The task is to find the biaxial strain in the (001) plane at which BaSr3O4 (Pm-3m) has a volume per atom of 17.986 Å³. A result within 0.050 Å³ counts. We use optB88-vdW in SIESTA. The available settings are -2, -1, 0, +1 and +2 %. No values in between can be computed here.

Run one, at 0 %, gives 18.507 Å³.

So far the value is too high. Since stretching a crystal usually gives it more volume, the search moves to −1 %. That run gives 18.239 Å³.

A linear estimate from the last two runs puts the target near −1.9 %. We take the closest setting we have, −2 %. The result is 17.978 Å³.

This is close enough to the target of 17.986 Å³. We stop here.